Our goal is a crystal with a Debye temperature of 317.04 K, allowing 5.00 K either way. There are 14 crystals that contain selenium to choose from, and each calculation, done with PET-MAD-S 1.6 in UPET 0.3.1, covers one of them.

For every candidate the mean atomic mass is already known. Here it is:

```
candidate,structure,mean atomic mass (u)
CdCu2SnSe2S2,Amm2,73
CdHg3SeS3,Amm2,111
SnPb3Se4,Pm-3m,132
Sc8Te3Se5,Imm2,71
Cd4SeS3,P3m1,78
SnPbSe2,P4/mmm,121
InCuSeS,P-4,72
MgZn2SeS2,Imm2,50
Zn2AlAgSe3S,Cm,67
ZnCdSe2,P3m1,84
Zn3Hg2SeS4,R3m,80
Si2Sn2Se7S,P1,73
Y3SeS2,Immm,68
MgCd4Se5,I-4m2,87
```

For crystals that contain selenium, earlier results show the mean atomic mass and the Debye temperature mostly moving in opposite directions, so a higher mean atomic mass suggests a lower Debye temperature. That guides our choice. Our first calculation is for CdHg3SeS3, and it gives a Debye temperature of 154.40 K. Being below the target, the result points to a lower mean atomic mass. For MgZn2SeS2 (mean atomic mass 50 u), the calculation gave 320.51 K. This crystal fits the target, and the search is done.